Tuning the density of AlGa3O6 (Cm) by pressure

To find the pressure at which AlGa3O6 (Cm) had a density of 4.962 g/cm³, within 0.020 g/cm³, a series of GFN1-xTB calculations was run in tblite 0.8.0. Runs were possible at 0, 2, 4 and 8 GPa and at no intermediate or further settings.

At 4 GPa, the first run gave 5.124 g/cm³. At this stage the result was too high. It is known that pressure raises the density, so the search moved to 2 GPa. There the value was 5.046 g/cm³. A straight line through the last two runs reached the target at about −0.2 GPa. The nearest available setting was 0 GPa, which gave 4.964 g/cm³. Since this fell within the tolerance, the search stopped after three runs.

For reference, the runs were gathered in the following table in chronological order.

\begin{tabular}{lr}
\hline
pressure (GPa) & density (g/cm³) \\
\hline
4 & 5.124 \\
2 & 5.046 \\
0 & 4.964 \\
\hline
\end{tabular}